Search over the biaxial strain in the (001) plane for TaW4 (C2/m), target volume per atom 15.74 Å³, tolerance 0.05 Å³. Method EAM, program LAMMPS 22 Jul 2025. Runs can be set up at -2.4, -1.2, 0, +1.2 and +2.4 %. Intermediate settings are not possible.

First run at 0 %: 16.21 Å³.

The value is too high. Stretching a crystal usually gives it more volume, so the search moves to −2.4 %, which gives 15.77 Å³. That meets the target 15.74 Å³ within tolerance. Search stopped after two runs.